The aim was to identify, among 11 crystals of space group P2/m, a crystal whose density of states near the Fermi level equals 0.908 states/eV per atom to within 0.040 states/eV per atom. Calculations at the PBE level were run with GPAW for one candidate at a time.

The candidates are listed below together with their volume per atom, taken from earlier calculations.

| candidate | volume per atom (Å³) |
|---|---|
| TaNbRe2 | 16.32 |
| Al5Co2Ru3 | 12.90 |
| WMo7 | 15.81 |
| RuW3 | 15.62 |
| Al3In3Ni4 | 16.06 |
| NaCrWS4 | 19.97 |
| SrLuAl4Ge4 | 21.98 |
| LiAu | 16.25 |
| MnFe2Ni | 10.94 |
| TaW3 | 16.53 |
| PtIr3 | 15.11 |

In earlier results for crystals of space group P2/m, candidates with a larger volume per atom mostly showed a lower density of states near the Fermi level. The search is directed accordingly.

The search was started with NaCrWS4. Its density of states near the Fermi level was found to be 0.272 states/eV per atom.

A result below the target was obtained, so RuW3 was selected, having a smaller volume per atom of 15.62 Å³. The calculation gave 0.881 states/eV per atom.

The target of 0.908 states/eV per atom is thus met within the tolerance, and the search is concluded after two runs.